Finding a target formation energy within crystals of space group Amm2

We search 10 crystals of space group Amm2 for one with a formation energy of −0.73 eV/atom to within 0.10 eV/atom. Candidates are calculated one after another using PBEsol in the unnamed code. The table below lists the mean nearest-neighbour distance of the candidates, as obtained in earlier calculations.

| candidate | mean nearest-neighbour distance (Å) |
|---|---|
| Ba2TiSnO6 | 2.118 |
| LiMg14Zr | 3.083 |
| GaIn3SbAs3 | 2.603 |
| Hf3Ge3N4O6 | 1.953 |
| InCuSn | 2.818 |
| Si3Ge3SnC | 2.181 |
| TiTaAl4 | 2.708 |
| FeNi3B4 | 1.943 |
| BaCaTi2O6 | 2.018 |
| Ni2Pd4Si3 | 2.362 |

For crystals of space group Amm2, earlier results indicate that the formation energy is mostly higher when the mean nearest-neighbour distance is larger. The search makes use of this. The search begins with LiMg14Zr. Its formation energy is 0.03 eV/atom. The result lies above the target. Moving to a smaller mean nearest-neighbour distance, we calculate InCuSn (mean nearest-neighbour distance 2.818 Å) and find 0.06 eV/atom. Contrary to the rule of thumb, InCuSn takes the result further from the target. The mean nearest-neighbour distance evidently does not decide alone, and we continue. With the result above the target, we continue with GaIn3SbAs3, whose mean nearest-neighbour distance is smaller at 2.603 Å. It gives −0.13 eV/atom. Since the result is too high, the next candidate should have a smaller mean nearest-neighbour distance. We choose Ni2Pd4Si3, with 2.362 Å, and obtain −0.71 eV/atom. The search thus ends with this crystal, which meets the target within the tolerance.